Consider 9 crystals that contain mercury. Using PBEsol in the unnamed code, we calculate the formation energy candidate by candidate until one reaches -1.342 eV/atom within 0.020 eV/atom.

Before any calculation, the mean atomic mass of all candidates is known. It is listed below.

| candidate | mean atomic mass (u) |
|---|---|
| Cs2HgGeCl6 (Amm2) | 75.17 |
| MgZnHgTe3 (P3m1) | 112.18 |
| Zr3Ag3Hg2 (Pmm2) | 124.81 |
| HgPbSeS (Pmm2) | 129.71 |
| MgCd2Hg3S6 (Cm) | 86.94 |
| Hg3SeS2 (Cc) | 124.14 |
| Cd3HgTeS3 (Cm) | 95.20 |
| ZnHgSeS (P3m1) | 94.25 |
| MgHg2S3 (Imm2) | 86.94 |

For crystals that contain mercury, earlier results indicate that mean atomic mass and formation energy mostly rise together: those with a higher mean atomic mass tend to have a higher formation energy. We let this steer the search. First we calculate ZnHgSeS and obtain a formation energy of -0.431 eV/atom. We are above the target and therefore move to a lower mean atomic mass. For Cs2HgGeCl6, at 75.17 u, we find -1.339 eV/atom. This is the crystal we were looking for, and it took two runs to find it.